This search goes through 11 crystals that contain cadmium looking for a band gap of 1.03 eV within 0.08 eV. The band gap of each candidate comes from a separate PBEsol calculation in Quantum ESPRESSO. From earlier calculations, the mean nearest-neighbour distance of every candidate is already known:

```
candidate	mean nearest-neighbour distance (Å)
Cd5PbSe3S3 (Cm)	2.57
MgZn2CdSi2O8 (C2)	1.75
CdHF (half-Heusler)	2.29
Cd4Te3S (Cm)	2.67
Cd2Ge2N3Cl3 (R3)	2.13
CdSiP2 (R3m)	2.29
MgZn2Cd2Te5 (Imm2)	2.71
InCdSbSe (R3m)	2.69
LiMgCdPd (F-43m)	2.77
CdZnS2 (P-6m2)	2.42
Li2CdGeTe4 (I-42m)	2.65
```

Among crystals that contain cadmium, a larger mean nearest-neighbour distance has mostly gone with a smaller band gap in earlier results, and the search uses this to choose candidates.

1. To begin, we calculate CdSiP2 and obtain 0.00 eV.
2. Too low, so we pick a candidate with a smaller mean nearest-neighbour distance. MgZn2CdSi2O8 has 1.75 Å and gives 2.58 eV.
3. A linear estimate from the last two results points to a mean nearest-neighbour distance of roughly 2.07 Å. We take Cd2Ge2N3Cl3, at 2.13 Å the nearest one left, and obtain 1.08 eV.

The result lies within the tolerance, which makes this crystal the answer.